Selecting from crystals that contain nitrogen by volume per atom

Among 10 crystals that contain nitrogen, which reaches a volume per atom of 8.2 Å³ to within 0.3 Å³? Calculations with CP2K at the LDA level, one crystal at a time, decide it.

Each candidate with its known mean atomic mass:

```
candidate   structure  mean atomic mass (u)
AsNO       I2_12_12_1                 34.98
ScTiN2         P4/mmm                 30.21
Ga4SbAsN2        P3m1                 62.95
Ga3BP3N            Cm                 40.86
Ga2PN            P3m1                 46.11
YGa5N6          P-3m1                 43.46
GaBN2             R3m                 27.14
Ti4AlInN2       P-6m2                 45.16
Zr2AsN         P4/mmm                 67.84
In2PN            P3m1                 68.66
```

The choice is guided by earlier results for crystals that contain nitrogen: where the mean atomic mass is higher, the volume per atom is mostly larger.

1. We start with AsNO, which gives 14.3 Å³.
2. Too high. Next is GaBN2, with the lower mean atomic mass of 27.14 u, giving 8.4 Å³.

That is within tolerance. This crystal is the one looked for, and the search ends.